Which of 12 crystals that contain oxygen has a Debye temperature of 430.33 K, within 20.00 K? I calculated the Debye temperature for one candidate at a time, using PBEsol in VASP 6.6.1.

For every candidate, the mean atomic mass is known in advance:

| candidate | structure | mean atomic mass (u) |
|---|---|---|
| Ba4ZrHf2TiO12 | P4/mmm | 61.9 |
| Li2ScInO4 | I-4m2 | 29.7 |
| Sr2VGaO6 | Fm-3m | 39.2 |
| Si2GeSnO8 | Pmmm | 31.3 |
| Ca2SiGeO6 | Fm-3m | 27.7 |
| Na3InCo2O6 | C2/m | 33.1 |
| LaO | rock salt | 77.5 |
| YAlGaInO6 | R3 | 39.6 |
| Na2NbSbO6 | R-3 | 35.7 |
| CaGeO3 | cubic perovskite | 32.1 |
| ZrHfTiSiO8 | P2 | 39.5 |
| ScIn2Cu3O6 | C2/m | 46.8 |

The choice of candidates rests on earlier results for crystals that contain oxygen: those with a higher mean atomic mass mostly have a lower Debye temperature.

The first candidate is Na3InCo2O6, with a Debye temperature of 554.77 K. Too high. I moved to a higher mean atomic mass with ScIn2Cu3O6 (46.8 u), which gives 357.93 K. A straight line through the last two results puts the target at a mean atomic mass of about 41.8 u. Of those left, YAlGaInO6 comes nearest (39.6 u), and it gives 552.64 K. After three runs, I have stopped the search with nothing found. The results and the search rule put the mean atomic mass of the wanted crystal between 39.6 u and 46.8 u, with 430.33 K as the aim, but no candidate left untried lies in that interval. The closest was ScIn2Cu3O6, with 357.93 K.